Which of 9 crystals that contain thorium has an elastic constant C11 of 12.44 GPa, within 3.00 GPa? Elastic constant C11 is calculated for one candidate at a time with PBEsol in the unnamed plane-wave code.

The table lists the mean nearest-neighbour distance of every candidate, taken from earlier calculations.

| candidate | structure | mean nearest-neighbour distance (Å) |
|---|---|---|
| ThGeTe | I4/mmm | 3.0637 |
| ThGd | CsCl type | 3.4027 |
| ThRu2Sn2 | I4/mmm | 2.7421 |
| ThAs2 | P4/nmm | 2.9304 |
| Th5Sn3 | P6_3/mcm | 3.1853 |
| ThLaIr6B4 | P6/mmm | 2.3889 |
| ThCo2 | cubic Laves | 2.6599 |
| ThNi2 | P6/mmm | 2.5573 |
| ThSbSe | P4/nmm | 2.9950 |

Trend used for selection, valid for crystals that contain thorium: a larger mean nearest-neighbour distance usually goes with a lower elastic constant C11, according to earlier results.

For ThCo2, the first candidate, the calculation gives 205.18 GPa.

This is too high, so a crystal with a larger mean nearest-neighbour distance is next: Th5Sn3, with 3.1853 Å. It gives 142.89 GPa.

The value is too high. ThGd, whose mean nearest-neighbour distance is larger at 3.4027 Å, is calculated next and gives 10.70 GPa.

This crystal fits the search, which ends after three runs.